# Selection among crystals that contain cadmium by minimum direct gap

Among 9 crystals that contain cadmium, a crystal is sought whose minimum direct gap is 2.341 eV ± 0.040 eV. Candidates are calculated one by one with PBE in CP2K. For each candidate, the volume per atom is available from earlier calculations. The values are these:

```
candidate     structure  volume per atom (Å³)
ZnCdSnO4           Imma                  13.6
CaCd2As2          P-3m1                  25.0
CdHgS2             P3m1                  26.9
CdPb3Se4           R-3m                  28.6
ZnCd3HgTe4Se       C222                  33.9
CdCuF3             P2/m                  17.7
CdZnS2              R3m                  23.2
Nb2Cd2O7          Fd-3m                  13.2
CdPbTeS             R3m                  28.0
```

For crystals that contain cadmium, earlier results indicate that the minimum direct gap is mostly smaller where the volume per atom is larger. The search uses this as a guide.

The first run, on CdPb3Se4, yields 0.416 eV.

The value is below the target, which calls for a smaller volume per atom. Nb2Cd2O7, at 13.2 Å³, gives 2.320 eV.

This crystal is the one sought, and the search ends after two runs.